The density of SiC (R3m) is to be brought to 3.179 g/cm³, within 0.007 g/cm³, by adjusting the strain along [1-100] under uniaxial stress. Each setting is calculated with PBEsol using VASP. Calculations are available only at the following settings: -3, -1.5, 0, +1.5 and +3 %.

A first calculation at 0 % gives 3.216 g/cm³. It is known that stretching a crystal usually lowers its density. With the current value too high, the next run therefore uses +1.5 % and returns 3.183 g/cm³. As this falls within the tolerance, the search is complete.